## Setting the basal-plane phonon-limited resistivity at 300 K of MoSi2 (I4/mmm) by varying the biaxial strain in the (001) plane

We search for the biaxial strain in the (001) plane that sets the basal-plane phonon-limited resistivity at 300 K of MoSi2 (I4/mmm) to 17.0 μΩ cm within 0.3 μΩ cm. Each run uses r2SCAN in the unnamed plane-wave code. Calculations are available only at -2.4, -1.2, 0 and +1.2 %.

The first run, at -2.4 %, gives 13.6 μΩ cm. A value that is too low results from the first, extreme setting. Only the settings on one side stay in play. -1.2 % follows and gives 14.7 μΩ cm. A linear estimate places the target near +1.3 %. The closest available setting is +1.2 %. The run gives 18.0 μΩ cm. Fitting a straight line to the last two points gives roughly +0.5 %. The nearest setting we can use is 0 %. It returns 16.3 μΩ cm. The search ends without a setting inside the tolerance. The target, 17.0 μΩ cm, falls between the results of the neighbours 0 % and +1.2 %. Of these, 0 % is closer, at 16.3 μΩ cm. A linear estimate places the target at about +0.5 %.